The ionisation energy of films with (010) faces and the search for a specified value

The task is to identify which of 12 films with (010) faces has an ionisation energy of 5.763 eV, within 0.200 eV. The ionisation energy is calculated with HSE06 in VASP 6.6.1, one candidate at a time. All structures were first relaxed using r2SCAN, and the present calculations were performed on these relaxed structures. The table below lists the band gap of the candidates, taken from earlier calculations.

<table>
<tr><th>candidate</th><th>crystal structure</th><th>film</th><th>band gap (eV)</th></tr>
<tr><td>AlGa3PN3(010)</td><td>Cm</td><td>8.3 Å</td><td>2.3</td></tr>
<tr><td>Ge2Sb2Te5(010)</td><td>Cm</td><td>9.0 Å</td><td>0.2</td></tr>
<tr><td>YCN(010)</td><td>C2/m</td><td>9.3 Å</td><td>1.1</td></tr>
<tr><td>V2CdO6(010)</td><td>C2/m</td><td>7.2 Å</td><td>4.3</td></tr>
<tr><td>Pb4Te2SeS(010)</td><td>C2/m</td><td>4.4 Å</td><td>2.0</td></tr>
<tr><td>TiO2(010)</td><td>Pbca</td><td>4.6 Å</td><td>5.0</td></tr>
<tr><td>Al2GaInSb4(010)</td><td>Cm</td><td>4.4 Å</td><td>1.8</td></tr>
<tr><td>Ge2TeSe(010)</td><td>Cm</td><td>4.0 Å</td><td>1.4</td></tr>
<tr><td>In3SbAsP(010)</td><td>Imm2</td><td>8.9 Å</td><td>1.3</td></tr>
<tr><td>HfTiSe4(010)</td><td>P2_1/m</td><td>7.7 Å</td><td>1.6</td></tr>
<tr><td>YScInN3(010)</td><td>Imm2</td><td>7.0 Å</td><td>2.3</td></tr>
<tr><td>MgGeP2(010)</td><td>Pna2_1</td><td>16.3 Å</td><td>2.1</td></tr>
</table>

The choice of candidates is guided by earlier results for films with (010) faces, in which a larger band gap mostly accompanies a higher ionisation energy. TiO2(010) is calculated first. Its ionisation energy is 9.152 eV. The value is above the target. A smaller band gap is therefore sought, and AlGa3PN3(010) (2.3 eV) is calculated next, giving 5.664 eV. This crystal therefore meets the target of 5.763 eV, and the search concludes after two runs.